Which of 13 elemental crystals has a longitudinal speed of sound of 5.115 km/s, within 0.100 km/s? I calculate the longitudinal speed of sound with GFN1-xTB in tblite, one candidate at a time.

For each candidate, the volume per atom is known from earlier calculations and is given here.

```
candidate  structure  volume per atom (Å³)
Ge               R-3                 22.42
Ir               hcp                 15.40
C            diamond                  5.57
Ti               fcc                 18.37
Sn           diamond                 34.43
Nb               bcc                 19.08
Rh               fcc                 14.25
Ru               hcp                 14.05
Sn          P6_3/mmc                 34.46
Ag               fcc                 18.91
Ti               hcp                 18.30
Ru               fcc                 14.06
Pd               fcc                 15.82
```

Among elemental crystals, a larger volume per atom mostly goes with a lower longitudinal speed of sound, as earlier results show. This tells me which candidate to try.

The first candidate is Ag. Its longitudinal speed of sound comes out as 3.911 km/s. Too low, so the next candidate should have a smaller volume per atom. I pick Pd, with 15.82 Å³, which gives 3.793 km/s. With Pd the value moved the wrong way, which shows that the volume per atom is not the only thing that matters. The search goes on. To bring the value up, I go to a crystal with a smaller volume per atom: Ru (hcp) (14.05 Å³). It gives 5.873 km/s. If I draw a straight line through the last two results, the target falls at a volume per atom of about 14.70 Å³. The closest remaining candidate is Rh, at 14.25 Å³, and it yields 5.090 km/s. After four runs, Rh gives 5.090 km/s and so meets the target.